**Finding a target longitudinal speed of sound among crystals of space group Cmmm that contain molybdenum**

This search covers 8 crystals of space group Cmmm that contain molybdenum. The target is a longitudinal speed of sound of 5.12 km/s, within 0.10 km/s. We run PET-MAD-S 1.6 in UPET 0.3.1 for one candidate at a time.

Below is the mean atomic mass of each candidate. These values are already known.

```
candidate  mean atomic mass (u)
Mo4C3                      60.0
W2MoO9                     50.6
TaNbMo4                   109.6
Ti2NbMoN4                  42.6
Nb2WMo                    116.4
HfTaMo4                   123.9
W2MoS9                     62.7
W2MoSe9                    97.9
```

Which candidate comes next? For crystals of space group Cmmm that contain molybdenum, earlier results help. A higher mean atomic mass there mostly means a lower longitudinal speed of sound. First we calculate W2MoO9. Its longitudinal speed of sound is 7.47 km/s. This is too high. So we pick a crystal with a higher mean atomic mass: TaNbMo4, with 109.6 u. It gives 5.14 km/s. The search ends here, after two runs. This is the crystal we looked for.